### The biaxial strain in the (0001) plane that gives BiSb3Te6 (R3m) a chosen volume per atom

We seek the biaxial strain in the (0001) plane for which the volume per atom of BiSb3Te6 (R3m) equals 30.932 Å³ within 0.070 Å³. The calculations are done with LDA using CP2K. The set of possible settings was limited to -4.5, -3, -1.5 and 0 %.

A first calculation at 0 % returns 31.804 Å³.
The value obtained so far is too high. Since stretching a crystal usually gives it more volume, the search moves to -3 %. This run gives 30.935 Å³.
This value meets the target of 30.932 Å³ within the tolerance. The search is complete.